**Search over strain along [001] under uniaxial stress for a target volume per atom of NaFeP2S7 (C2)**

Which strain along [001] under uniaxial stress gives NaFeP2S7 (C2) a volume per atom of 24.550 Å³ within 0.010 Å³? Calculations with PBE in GPAW 26.7.0 answer this. Only 0, +0.5, +1 and +1.5 % can be used as settings for the runs.

We start at 0 % and obtain 24.289 Å³. Because stretching a crystal usually gives it more volume, a value that is too low points to +1 % as the next setting. That run gives 24.464 Å³. A straight line through the two latest results crosses the target at roughly +1.49 %. With +1.5 % as the nearest available setting, the run gives 24.551 Å³. That matches the target of 24.550 Å³ within the tolerance, and the search stops here.